Target: an electronic permittivity of 4.282, within 0.200. Candidates: 9 crystals of space group I-43m. Each is calculated in turn with PBEsol in VASP.

Known values of the minimum direct gap, from earlier calculations:

```
candidate	minimum direct gap (eV)
Na3SbS4	1.85
NbTl3Se4	1.85
Na3PS4	2.14
VTl3Se4	1.51
TaTl3Se4	2.01
K3SbO4	2.79
Na3SbO4	2.36
Na3AsS4	1.38
TaTl3O4	2.77
```

In earlier results for crystals of space group I-43m, minimum direct gap and electronic permittivity mostly move in opposite directions. A candidate with a larger minimum direct gap is therefore expected to have a lower electronic permittivity.

TaTl3Se4 comes first. Its electronic permittivity is 8.431. The last result is too high. A larger minimum direct gap points to K3SbO4 (2.79 eV), which gives 2.939. That is too low, so the next candidate has a smaller minimum direct gap: Na3SbO4, at 2.36 eV. It gives 3.303. Below the target. Na3PS4 has a smaller minimum direct gap, 2.14 eV, and gives 4.375. This is the crystal that was looked for, so the search ends.